The question here is which of 10 crystals that contain calcium reaches a Debye temperature of 487.6 K, within 10.0 K. Candidates are calculated one after the other with MACE-MPA-0, using MACE.

Each candidate's mean atomic mass was available from the start and is listed below.

```
candidate   structure  mean atomic mass (u)
CaLaPO           R-3m                  56.5
CaHfO2            R3m                  62.6
Ca3SnO          Pm-3m                  51.0
Ca2OsH6         Fm-3m                  30.7
SrCaCd4Sb4       C2/m                 106.4
Ba4CaO5          I4/m                  66.9
CaTiSeO2       P4/mmm                  39.8
Ca4AsPO        P4/mmm                  40.3
CaMgSiCO6          R3                  20.0
CaMgPt3O8         R3m                  59.8
```

Within crystals that contain calcium, previous results show an opposite trend between the two properties: as the mean atomic mass increases, the Debye temperature mostly decreases. The next candidate is chosen with this in mind.

CaHfO2 is calculated first, with a result of 224.6 K.

To bring the result up, the search picks a crystal with a lower mean atomic mass: CaMgSiCO6 (20.0 u). It gives 489.2 K.

This crystal meets the target of 487.6 K, which ends the search.